**Finding a crystal with a wanted substitution energy among point defects in crystals that contain molybdenum**

Here we look for a crystal with a substitution energy of 1.21 eV, within 0.04 eV, among 11 point defects in crystals that contain molybdenum. One candidate at a time is calculated with PBE using Quantum ESPRESSO 7.5. Since the change in volume per atom of each candidate was calculated earlier, we can list it right away:

| candidate | crystal structure | defect | change in volume (%) |
|---|---|---|---|
| Al4RuMo | Cmmm | Zn-doped, cell of 36 atoms | −0.065 |
| W2MoSi6 | Immm | As-doped, cell of 27 atoms | 1.019 |
| Mo3Si | Pm-3n | As-doped, cell of 32 atoms | 0.399 |
| MoN | P6_3mc | W-doped, cell of 32 atoms | 0.091 |
| Ca2WMoO8 | I-4 | Y-doped, cell of 24 atoms | −2.173 |
| MoSi2 | Fmmm | Mn-doped, +0.75% biaxial strain in the (110) plane, cell of 27 atoms | −0.568 |
| Mo | bcc | Ni-doped, cell of 32 atoms | −0.792 |
| NbMoCN | P6_3mc | P-doped, cell of 32 atoms | 2.556 |
| WMoN2 | P3m1 | F-doped, cell of 32 atoms | 1.971 |
| TiMoN2 | P-6 | Bi-doped, cell of 36 atoms | 4.048 |
| W3MoSi8 | P2/m | Al-doped, cell of 24 atoms | 0.664 |

Earlier results for point defects in crystals that contain molybdenum show that those with a larger change in volume per atom mostly have a higher substitution energy. We can use this to guide the choice.

As a first try, Mn-doped MoSi2 gives 1.04 eV. That falls short, so the next candidate is Zn-doped Al4RuMo, with a larger change in volume per atom of −0.065 %. Its result is 0.90 eV. Contrary to expectation, Zn-doped Al4RuMo moved the result away from the target. The change in volume per atom alone does not decide the outcome, and the search goes on. Because the result is too low, we choose As-doped Mo3Si, whose change in volume per atom of 0.399 % is larger. Its result is 1.18 eV. Here we have found the crystal we wanted, after three runs.